Looking through crystals that contain rhenium for a set value of formation energy

The question is which of 13 crystals that contain rhenium has a formation energy of -0.97 eV/atom, to within 0.04 eV/atom. The formation energy is calculated for one candidate at a time with LDA in SIESTA.

Known values of mean atomic mass for all candidates:

| candidate | structure | mean atomic mass (u) |
|---|---|---|
| ReSnSe4 | P-6m2 | 103.47 |
| MnReS4 | P-1 | 61.56 |
| ReWTe2S2 | Pm | 114.89 |
| ReWSeS3 | P3m1 | 90.87 |
| TiReTe2S2 | P-6m2 | 92.23 |
| TaReSe2S2 | P3m1 | 98.20 |
| Nb3ReS8 | R3m | 60.12 |
| NbReSe3S | P3m1 | 91.35 |
| Mn3Pt2Re3 | P-6m2 | 139.20 |
| ReWMo2Te8 | Pmm2 | 131.90 |
| ReW2MoSe8 | Pm | 106.80 |
| TaReSe4 | P2/m | 113.84 |
| ReSeS | P3m1 | 99.08 |

As a guide: in earlier results for crystals that contain rhenium, a higher mean atomic mass usually came with a higher formation energy. A first run on ReWMo2Te8 returns a formation energy of -0.08 eV/atom. Too high. Moving to a lower mean atomic mass, we try MnReS4 (61.56 u), which gives -0.82 eV/atom. That is too high, so a crystal with a lower mean atomic mass is next: Nb3ReS8, whose mean atomic mass is 60.12 u. It gives -1.28 eV/atom. No match found over three runs. The search rule, taken with the results to date, points to a mean atomic mass between 60.12 u and 61.56 u for the crystal we are after. None of the candidates not yet tried lies in that interval. The closest was MnReS4, at -0.82 eV/atom.